Among 12 crystals of four elements, one with a mean nearest-neighbour distance of 1.456 Å, within 0.020 Å, was sought. The mean nearest-neighbour distance was calculated for one candidate at a time with VASP at the LDA level.

The mean atomic mass, already known for each candidate, is listed in the following table.

<table>
<tr><th>candidate</th><th>mean atomic mass (u)</th></tr>
<tr><td>AlInSbP (Cm)</td><td>73.6</td></tr>
<tr><td>La2AlGaSe6 (C2/m)</td><td>84.8</td></tr>
<tr><td>Ba2ZrTiO6 (Fm-3m)</td><td>51.0</td></tr>
<tr><td>CrAuC2O6 (R-3)</td><td>36.9</td></tr>
<tr><td>SnPb4Te2S3 (I4mm)</td><td>129.9</td></tr>
<tr><td>Li4HgRh2Si (R3m)</td><td>57.8</td></tr>
<tr><td>VCo2MoP4 (P-6m2)</td><td>48.6</td></tr>
<tr><td>Ta2Nb2AsN3 (C2)</td><td>83.1</td></tr>
<tr><td>Al2Ga2AsN3 (Cm)</td><td>38.8</td></tr>
<tr><td>Ga2In3As2P3 (Imm2)</td><td>72.7</td></tr>
<tr><td>Cu2HgSnTe4 (I-4)</td><td>119.6</td></tr>
<tr><td>Ba4Zr3HfO12 (Im-3m)</td><td>59.7</td></tr>
</table>

The selection is guided by earlier results for crystals of four elements, in which a higher mean atomic mass mostly went with a larger mean nearest-neighbour distance. The search was started with VCo2MoP4. Its mean nearest-neighbour distance was found to be 2.265 Å. Since the last result was too high, a candidate with a lower mean atomic mass was taken. For CrAuC2O6 (36.9 u), 1.467 Å was obtained. The target of 1.456 Å is thus met within the tolerance, and the search is concluded after two runs.